At which biaxial strain in the (0001) plane does the in-plane stress of HfTi2W3N6 (P3m1) reach -9.292 GPa, within 1.000 GPa? Calculations with PET-OMAD-S in UPET answer this. The choice of setting is restricted to -2, -1, +1 and +2 %.

A first run at -2 % yields -12.825 GPa.

The value so far is too low. Since more stretching needs more tensile stress, the next setting is -1 %, which gives -6.018 GPa. No setting meets the tolerance. The target -9.292 GPa lies between the results for -2 % and -1 %, but neither is close enough. The nearest is -1 %, with -6.018 GPa. Linear interpolation reaches the target at about -1.5 %.